At which biaxial strain in the (0001) plane does the volume per atom of Nd2SeO2 (P-3m1) reach 20.00 Å³, within 0.05 Å³? PET-OMat-S calculations in UPET answer this. The set of possible settings consists of -2, -1, 0, +1 and +2 % and nothing in between.

We start at -1 % and obtain 19.51 Å³. The current result is too low. We use the fact that stretching a crystal usually gives it more volume and choose 0 % as the next setting. This run gives 19.75 Å³. A straight line through the last two runs reaches the target at about +1.0 %. The nearest available setting, +1 %, gives 19.99 Å³. That is close enough to the target 20.00 Å³, and the search ends. It takes three runs in total.